**Identifying, among crystals of space group Cm that contain silver, a crystal with the required mean nearest-neighbour distance**

The question is which of 10 crystals of space group Cm that contain silver has a mean nearest-neighbour distance of 2.563 Å, to within 0.007 Å. The mean nearest-neighbour distance is calculated for one candidate at a time with LAMMPS at the EAM level. The mean atomic mass is already known for every candidate and is listed in the following table.

| candidate | mean atomic mass (u) |
|---|---|
| Cu3AgPt | 98.7 |
| Cu3Ag2Pt | 100.2 |
| TaAgPt3 | 174.8 |
| NiCu4Ag3 | 79.6 |
| NiAgAuPd | 117.5 |
| AlNiAg3 | 81.9 |
| NiCuAgPd | 84.1 |
| Cu4AgPt | 92.9 |
| TaAgW3 | 168.1 |
| Co2CuAg | 72.3 |

For crystals of space group Cm that contain silver, previous results indicate that the mean nearest-neighbour distance tends to be larger when the mean atomic mass is higher. This tendency informs which candidate is tried.

1. For Cu3AgPt, the first crystal calculated, the mean nearest-neighbour distance is 2.579 Å.
2. The value lies above the target, and Cu4AgPt, whose mean atomic mass of 92.9 u is lower, is tried next. The result is 2.572 Å.
3. As the result exceeds the target, the next candidate should have a lower mean atomic mass. NiCuAgPd, with 84.1 u, yields 2.655 Å.
4. With NiCuAgPd, the value has moved in the wrong direction, so factors other than the mean atomic mass must play a part. The search goes on. Being too high, the result points towards a lower mean atomic mass. The choice falls on Co2CuAg (72.3 u), which gives 2.563 Å.

This crystal therefore meets the requirement, and the search is complete.